## The minimum optical phonon frequency of crystals of space group P3m1: a search for a set value

We search among 12 crystals of space group P3m1 for one with a minimum optical phonon frequency of 42 cm⁻¹. A difference of 3 cm⁻¹ is allowed. Each candidate is calculated in turn with PET-MAD-S 1.6 in UPET 0.3.1. The bulk modulus of every candidate is known from earlier calculations. Here they are.

| candidate | bulk modulus (GPa) |
|---|---|
| Al3CuAg | 97 |
| Hg3TeSeS | 44 |
| Cd5HgTe3S3 | 45 |
| Mg5Cd3S8 | 59 |
| In6AsP5 | 63 |
| Cd4Te2SeS | 44 |
| InCuTe2 | 45 |
| V2WCN2 | 303 |
| GaIn5P6 | 67 |
| Zn2BeSeS2 | 75 |
| Cu4TeSeS2 | 79 |
| Al2GaAs3 | 67 |

The bulk modulus helps us here. In earlier results for crystals of space group P3m1, crystals with a higher bulk modulus mostly also had a higher minimum optical phonon frequency.

We begin with InCuTe2 and obtain 32 cm⁻¹. Too low. We need a higher bulk modulus, so we take In6AsP5 (63 GPa). It gives 32 cm⁻¹. The result is too low. A crystal with a higher bulk modulus should help. We choose Cu4TeSeS2, at 79 GPa, and get 35 cm⁻¹. A linear estimate through the two most recent results gives a bulk modulus of about 116 GPa. Of the candidates still available, Al3CuAg lies nearest at 97 GPa, and its result is 99 cm⁻¹. The search is over, and it found nothing. By the results and the search rule, the bulk modulus of the wanted crystal should be between 79 GPa and 97 GPa. No untried candidate has a value there. The best result was that of Cu4TeSeS2, which gave 35 cm⁻¹.